## Which of the crystals of three elements has the wanted maximum zone-centre phonon frequency without LO shift?

Question: which of these 12 crystals of three elements reaches a maximum zone-centre phonon frequency without LO shift of 98.05 cm⁻¹, within 20.00 cm⁻¹? We answer it with PBE+D3(BJ) in CP2K, one candidate per run. The table below shows the volume per atom for each candidate. These values come from earlier calculations.

| candidate | volume per atom (Å³) |
|---|---|
| BiSbSe3 (C2/m) | 27.425 |
| In4SbP3 (P-43m) | 27.966 |
| GaInSe2 (P6_3mc) | 27.197 |
| Al2PN (R3m) | 14.893 |
| GaIn2Sb3 (Imm2) | 33.275 |
| Cd2PCl (R3m) | 27.873 |
| K8SeS3 (Pm-3m) | 33.824 |
| BiSbS3 (R3m) | 24.471 |
| Al2SeS (R3m) | 22.774 |
| AlAsO4 (P3_221) | 13.419 |
| In2AsP (Pmn2_1) | 27.271 |
| RbPb2I5 (I4/mcm) | 38.921 |

For crystals of three elements, earlier results show that a larger volume per atom mostly goes with a lower maximum zone-centre phonon frequency without LO shift. We use this to pick the next candidate.

1. Candidate 1 is Cd2PCl. We get a maximum zone-centre phonon frequency without LO shift of 297.95 cm⁻¹.
2. The result is too high. Next comes a crystal with a larger volume per atom. We take K8SeS3 (33.824 Å³) and get 182.45 cm⁻¹.
3. The linear estimate for the volume per atom is about 38.173 Å³. No crystal left matches it exactly. RbPb2I5 comes closest with 38.921 Å³ and gives 110.92 cm⁻¹.

The search ends here, after three runs. This is the crystal we looked for.